At what share of Se replaced by S does the volume per atom of Ag4TeSe5 (I4/m) come to 20.338 Å³, within 0.100 Å³? Calculations with r2SCAN in VASP provide the answer. Only a fixed set of settings could be run, namely 0, 40, 60, 80 and 100 %.

My first calculation was made at 0 % and gave 21.857 Å³. At the extreme setting used first, the result came out too high. This left settings on one side only, and the following run, at 60 %, gave 20.338 Å³. With this value inside the tolerance, I ended the search, having made two runs.